# Among films with (11-20) faces: finding a crystal with a given ionisation energy

Among 12 films with (11-20) faces, we looked for one with an ionisation energy of 7.2 eV, within 0.1 eV. The ionisation energy was calculated with PBE0 in the unnamed plane-wave code, candidate by candidate. We did not relax the structures here. That had been done earlier with PBEsol. Earlier calculations gave the band gap of each candidate. The table lists them.

| candidate | crystal structure | film | band gap (eV) |
|---|---|---|---|
| Pb5Te2Se2S(11-20) | R3m | 6.6 Å | 1.6 |
| Sc2AlInN4(11-20) | R-3m | 4.7 Å | 1.9 |
| Zn5Te3S2(11-20) | R3m | 8.2 Å | 3.5 |
| GaIn3N4(11-20) | R3m | 8.6 Å | 2.0 |
| LaAlO3(11-20) | R-3c | 10.7 Å | 6.0 |
| AlIn4Sb2P3(11-20) | R3m | 8.6 Å | 2.3 |
| YScInN3(11-20) | P3m1 | 10.0 Å | 2.6 |
| AlGa4Sb5(11-20) | R3m | 8.7 Å | 1.8 |
| Sc3InN4(11-20) | R-3m | 8.0 Å | 2.1 |
| ScZnInO4(11-20) | R3m | 8.5 Å | 4.2 |
| Al2TeC(11-20) | R3m | 10.8 Å | 1.9 |
| AlBiO3(11-20) | R3c | 10.7 Å | 4.0 |

Earlier results for films with (11-20) faces showed a pattern. Those with a larger band gap mostly had a higher ionisation energy. This guided the choice. Pb5Te2Se2S(11-20) was calculated first. The ionisation energy was 5.1 eV. Too low. The next candidate needed a larger band gap. ScZnInO4(11-20) had 4.2 eV and gave 6.7 eV. Below the target. A crystal with a larger band gap was needed. We took LaAlO3(11-20) (6.0 eV), which gave 7.6 eV. The search ended without a match. The results so far and the search rule put the wanted band gap between 4.2 eV and 6.0 eV. No untried candidate lay in that range. The closest result was that of LaAlO3(11-20), at 7.6 eV.